Aim: among 9 crystals that contain tin, find one with a bulk modulus of 167 GPa (tolerance 5 GPa). Each candidate is calculated in turn with HSE06, using the unnamed plane-wave code. Table of formation energies for the candidates, taken from earlier calculations:

| candidate | formation energy (eV/atom) |
|---|---|
| Si3Ge2SnN8 (Pm) | -0.4778 |
| AuSn (NiAs type) | -0.1351 |
| MgSn3C4N8 (R-3m) | 0.1051 |
| V6SnSb (Pm-3) | -0.2636 |
| Cu4PdSn (C2) | -0.1857 |
| CuAg2Sn3 (R-3c) | 0.0840 |
| V6GeSn (Pm-3) | -0.2736 |
| HfVSn2O8 (Immm) | -2.3483 |
| V6SnPb (Pm-3) | -0.0045 |

In earlier results for crystals that contain tin, a lower bulk modulus was mostly found together with a higher formation energy. This steers the choice.

For Cu4PdSn, taken first, the calculated bulk modulus is 125 GPa.

Too low, so next a crystal with a lower formation energy: Si3Ge2SnN8 (formation energy -0.4778 eV/atom), which gives 202 GPa.

A straight line through the last two results puts the target at a formation energy of about -0.3450 eV/atom. Nearest of those left is V6GeSn, at -0.2736 eV/atom, and it gives 196 GPa.

Too high, so next a crystal with a higher formation energy: V6SnSb (formation energy -0.2636 eV/atom), which gives 193 GPa.

No crystal found. From what has been calculated, and from the rule the search followed, a suitable crystal ought to have a formation energy somewhere between -0.2636 eV/atom and -0.1857 eV/atom. None of the candidates not yet tried sits in that interval. The nearest value obtained was that of V6SnSb, 193 GPa.